An ionisation energy of 4.4 eV, within 0.1 eV, is the target for a search among 8 films that contain germanium. The calculations use RPBE in SIESTA 5.4.2, one candidate after another. The geometries used here had been relaxed with PBE. The table gives the band gap of the candidates, known from earlier calculations.

```
candidate        crystal structure              film  band gap (eV)
Si3Ge2Sn(11-20)               P3m1   4.1 Å, H-capped            2.2
GeSnN2(010)                   Ima2             3.9 Å            1.0
Ge5C(100)                     Imm2             3.8 Å            0.7
SiGe(11-20)                   P3m1   4.0 Å, H-capped            2.3
Ge2N2O(010)                 Cmc2_1             5.8 Å            1.5
GeSn(110)              zinc blende  11.0 Å, H-capped            0.5
LiGeBO4(100)                   I-4            11.4 Å            3.5
SiGeN2O(010)                    Cm             6.0 Å            1.8
```

Earlier results for films that contain germanium show that those with a larger band gap mostly have a higher ionisation energy. This guides the choice among the candidates.

For the first candidate, SiGeN2O(010), the ionisation energy comes out as 6.3 eV. This is too high, so the next candidate has a smaller band gap: GeSn(110), at 0.5 eV. It gives 4.4 eV. The result lies within the tolerance, so this crystal is the one sought. The search took two runs.